Among 15 crystals of three elements, we looked for a crystal whose mean nearest-neighbour distance came to 2.50 Å, to within 0.06 Å, running MS2 in GPAW for one candidate at a time. The mean atomic mass of every candidate was already known and was listed as follows.

```
candidate                  mean atomic mass (u)
CdSO4 (I-4)                                  35
CuAgBr2 (P-4m2)                              83
BaLiP (P-6m2)                                58
Sn3Te2Se (P-3m1)                            115
AlGeP (P3m1)                                 44
ZnSiAs2 (I-42d)                              61
AlSbP2 (P-4m2)                               53
GaB3Sb4 (P-43m)                              74
Sr2SeS (P4/mmm)                              72
KCdF3 (cubic perovskite)                     42
SnPbO3 (cubic perovskite)                    75
NbCo2Ir (P4/mmm)                            101
LuNi2Sn (Heusler)                           103
HfNiSn (half-Heusler)                       119
InBO3 (R-3c)                                 35
```

Among crystals of three elements, earlier results showed a higher mean atomic mass mostly going with a larger mean nearest-neighbour distance, and that guided which candidate we picked. We picked KCdF3 to start with, and it came out at 2.38 Å. To bring the value up, the next pick had a higher mean atomic mass. It was AlSbP2, whose mean atomic mass was 53 u, and the result was 2.45 Å. So this was the crystal we had been looking for.